Adjusting thickness of a hydrogen-capped film with (10-10) faces to reach a target band gap for SiGe (wurtzite)

Calculations with PBE in VASP are used to find the thickness of a hydrogen-capped film with (10-10) faces that gives SiGe (wurtzite) a band gap of 0.650 eV, with a tolerance of 0.020 eV. Structural relaxation had been carried out beforehand with PBEsol. Runs are available at 6.8, 10.2, 13.6 and 16.9 Å and at no intermediate or further settings.

At 6.8 Å, the first calculation gives 1.060 eV. The first run used a setting at one end of the available range, and the result was too high. Only settings on one side are therefore left, and 13.6 Å was run next. It gave 0.717 eV. Continuing in the same direction to 16.9 Å gives 0.645 eV, as the previous step was too short. This is within the tolerance, so the search ends after three runs.